Which of the 13 crystals that contain indium has a formation energy of -2.0526 eV/atom, within 0.1000 eV/atom, is found by calculating candidates in turn with MACE-MPA-0 in MACE 0.3.16.

From earlier calculations, the volume per atom of every candidate is known. The values are:

```json
[
  {"candidate": "Li2In2SiGe3O12", "structure": "P1", "volume per atom (Å³)": 12.422},
  {"candidate": "ScTiInSiO7", "structure": "P1", "volume per atom (Å³)": 12.995},
  {"candidate": "AlInBiP", "structure": "P3m1", "volume per atom (Å³)": 28.315},
  {"candidate": "In2Cd3SiO8", "structure": "Cm", "volume per atom (Å³)": 13.597},
  {"candidate": "In2CdTe2Se2", "structure": "Aem2", "volume per atom (Å³)": 34.022},
  {"candidate": "ScAl4InN6", "structure": "P3m1", "volume per atom (Å³)": 12.100},
  {"candidate": "ScAlGaInO6", "structure": "R3", "volume per atom (Å³)": 10.755},
  {"candidate": "In2Cu2Ag2Au3", "structure": "P3m1", "volume per atom (Å³)": 17.529},
  {"candidate": "GaIn3Te2Se2", "structure": "F222", "volume per atom (Å³)": 30.519},
  {"candidate": "InAgO", "structure": "P4_222", "volume per atom (Å³)": 21.190},
  {"candidate": "In4NiCu", "structure": "I422", "volume per atom (Å³)": 19.389},
  {"candidate": "GaIn4Sb2As3", "structure": "Cm", "volume per atom (Å³)": 30.988},
  {"candidate": "GaInAg2S4", "structure": "Ama2", "volume per atom (Å³)": 23.869}
]
```

The choice is guided by earlier results for crystals that contain indium: in these, a larger volume per atom mostly comes with a higher formation energy.

1. For In2Cd3SiO8, the first candidate, the calculated formation energy is -1.6717 eV/atom.
2. Too high, so a smaller volume per atom is chosen: ScAlGaInO6, at 10.755 Å³. Result: -2.5926 eV/atom.
3. A line through the last two points meets the target at a volume per atom of about 12.422 Å³. Li2In2SiGe3O12, with 12.422 Å³, lies closest and yields -2.0633 eV/atom.

This crystal meets the target -2.0526 eV/atom within the tolerance, so it is the one sought. The search ends after three runs.